At what biaxial strain in the (001) plane does the density of Ba4Ti5PbO15 (P4/mmm) reach 6.22 g/cm³, within 0.01 g/cm³? To be settled by PBE calculations in VASP 6.6.1. Possible settings for the runs: 0, +0.75, +1.5 and +2.25 % only.

Starting at 0 % gives 6.32 g/cm³.

+0.75 % next, because the value is too high and stretching a crystal usually lowers its density. Result: 6.26 g/cm³.

From a linear estimate the target lies at about +1.25 %. The run at +1.5 %, as near as is available, gives 6.20 g/cm³.

Search ended without a match. The target (6.22 g/cm³) falls between the results for +0.75 % and +1.5 %, which are adjacent settings, yet both are outside tolerance. +1.5 % comes nearest with 6.20 g/cm³. Linear interpolation puts the target at roughly +1.25 %.